Among 11 crystals that contain indium, one with a band gap within 0.1 eV of 1.7 eV is sought. Calculations with AM05 in VASP are run for one candidate at a time. Each candidate's mean nearest-neighbour distance comes from earlier calculations and is shown in the following table.

| candidate | mean nearest-neighbour distance (Å) |
|---|---|
| YAlInN3 (P3m1) | 2.234 |
| YSc2In2N5 (R-3m) | 2.292 |
| ScAl2InN4 (P2/m) | 2.107 |
| In2Cu (I4/mcm) | 2.751 |
| GaInP2 (R-3m) | 2.595 |
| Zn3GaInO6 (R3m) | 1.977 |
| Y2ScInN4 (P2/m) | 2.329 |
| InBr (Cmcm) | 2.997 |
| AlInO3 (R3c) | 1.936 |
| GaInTeS (Pm) | 2.515 |
| Sc3InN4 (R-3m) | 2.246 |

Earlier results for crystals that contain indium show that those with a larger mean nearest-neighbour distance mostly have a smaller band gap. This guides the choice of candidates. The first candidate is InBr, and its band gap comes out as 0.9 eV. Too low. The search turns to GaInP2, whose mean nearest-neighbour distance of 2.595 Å is smaller, and finds 0.0 eV. This does not fit the rule of thumb: the result for GaInP2 is further from the target, showing that mean nearest-neighbour distance alone does not settle it. The search continues. Since the value is below the target, a candidate with a smaller mean nearest-neighbour distance is chosen: AlInO3, at 1.936 Å. Its result is 2.5 eV. Drawing a straight line through the last two points, the target lies near a mean nearest-neighbour distance of 2.147 Å. The closest candidate left is ScAl2InN4, at 2.107 Å, with a result of 1.8 eV. The search ends here, since this crystal meets the target of 1.7 eV.